For 10 crystals of space group P2/m, the density of states near the Fermi level is calculated successively with PBE in CP2K until one is found with a value of 0.20 states/eV per atom, within 0.03 states/eV per atom. Prior to these calculations, the structures were relaxed with PBEsol. For all candidates, the mean atomic mass is available beforehand and appears in the table that follows.

```
candidate     mean atomic mass (u)
MnCoSb4                        100
MnFe4Pt5                       125
Li2NiCuO4                       25
AlNiCu2                         53
In2Au3Pd2Sb3                   140
LaVMo2                          95
ZrTi2VN4                        37
CrFeB8                          19
MgNbMo2                         77
HfNbMo2                        116
```

For crystals of space group P2/m, the mean atomic mass and the density of states near the Fermi level have been found to rise together in most cases, which informs the selection of the next candidate.

The initial candidate, HfNbMo2, gives a value of 1.04 states/eV per atom. Because this value is above the target, the next calculation concerns CrFeB8, whose mean atomic mass is lower, at 19 u. It returns 0.18 states/eV per atom. With 0.18 states/eV per atom, CrFeB8 satisfies the target of 0.20 states/eV per atom, after two runs.